Calculations with PBEsol+D3 in GPAW serve to locate the biaxial strain in the (0001) plane at which Al3SbAs2 (P3m1) reaches a band gap of 0.552 eV, within 0.040 eV. The available settings were limited to -4.5, -3, -1.5 and 0 %.

The first run, at 0 %, gives 0.662 eV.

Starting at the edge of the range produced a result that was too high. The search therefore continues on the one remaining side with -1.5 %, for which the calculation gives 0.462 eV.

None of the settings meets the tolerance. The results for -1.5 % and 0 %, which are neighbours, lie on either side of 0.552 eV. Closest is -1.5 % with 0.462 eV, and linear interpolation between the two places the target near -0.8 %.